The aim is to find the biaxial strain in the (0001) plane at which ZrHf2SeS5 (P3m1) has a density of 5.85 g/cm³, to within 0.01 g/cm³. Calculations were carried out with MACE-MPA-0+D3(BJ) in MACE. Results can be obtained at -1.5, -0.75, 0, +0.75 and +1.5 %, but not at intermediate or further settings.

At +0.75 %, the initial calculation yields 5.65 g/cm³. The result up to this point is too low. Given that stretching a crystal usually lowers its density, the setting 0 % is taken next, and it gives 5.72 g/cm³. A straight line through the last two runs reaches the target at about -1.39 %. The nearest available setting, -1.5 %, gives 5.85 g/cm³. The tolerance is satisfied with this run, which concludes the search after three runs.